The target is a band gap of 1.0 eV, with a tolerance of 0.1 eV, among 14 crystals that contain cadmium. Each candidate is calculated separately with RPBE in GPAW. These runs start from structures that had already been relaxed with PBEsol. Every candidate has a known mean atomic mass, shown in the following table.

```
candidate	structure	mean atomic mass (u)
Cd2Hg2Te2SeS	Pmm2	124.03
ZnCd2Pt	P4/mmm	121.32
MgCdSeS	P3m1	61.94
MgCd2O3	P3m1	49.52
CdAgAsO4	Cmcm	51.31
CdZnS2	Pm	60.48
CdTe	P6_422	120.00
MgCdSe2	I-42d	73.66
Mg2ZnCdW4O16	C2	50.74
Cd4HgTe5	I-4	128.82
CdPbTe2	R3m	143.70
ZnCdSiGeO6	R3	37.45
Zn2CdHgTe2Se2	Pmm2	107.11
MnCdTe2	Cm	105.64
```

For crystals that contain cadmium, earlier results link a higher mean atomic mass to a smaller band gap in most cases. This is used to pick the next candidate.

The search begins with Mg2ZnCdW4O16, which gives 3.2 eV.

That is too high, so the next pick has a higher mean atomic mass: Cd4HgTe5, with 128.82 u. It gives 0.6 eV.

Drawing a straight line through the last two results gives a mean atomic mass of roughly 116.81 u. The closest remaining match is CdTe at 120.00 u, with a result of 0.3 eV.

This run on CdTe did not follow the expected trend, so the mean atomic mass is not the only thing that counts. The search continues. Since the value falls short, a candidate with a lower mean atomic mass comes next. That is MnCdTe2 (105.64 u), which gives 1.1 eV.

With this result inside the tolerance, the search is complete after four runs.